To find the number of layers at which SnSe (Pnma) has an electron affinity of 3.96 eV (within 0.01 eV), I did a series of LDA runs with SIESTA. These calculations start from structures relaxed earlier with rev-vdW-DF2. The calculations can only be run at 1, 2, 3 and 4 layers.

I started at 2 layers, which gave 3.84 eV. This falls short of the target. With only one point it is unclear in which direction to move, so the next run was at 1 layer, which gave 3.73 eV. Since the last step took the value further from the target, I switched to 3 layers, on the other side, which gave 3.90 eV. Since the value moved towards the target without reaching it, I carried on in the same direction to 4 layers, which gave 3.96 eV. That falls within the tolerance, so no further runs were needed.

Below is a summary of each run mentioned above, kept in the order I ran them.

```
layers,electron affinity (eV)
2,3.84
1,3.73
3,3.90
4,3.96
```